To find the biaxial strain in the plane normal to [001] at which the band gap of GeO2 (rutile) comes to 1.45 eV (within 0.02 eV), I did a series of PBEsol calculations with the unnamed plane-wave code. For the setting itself, the options are limited to -1.97, 0, +1.46 and +4.62 %.

Starting at 0 %, the calculation gave 1.57 eV. Since the value was too high and a single run gives no direction, I tried +4.62 % next and got 1.32 eV.

Drawing a straight line through the last two results puts the target near +2.2 %, so I went to the closest setting, +1.46 %, and got 1.45 eV. Since that falls inside the tolerance, no further runs were needed. In total it took three runs.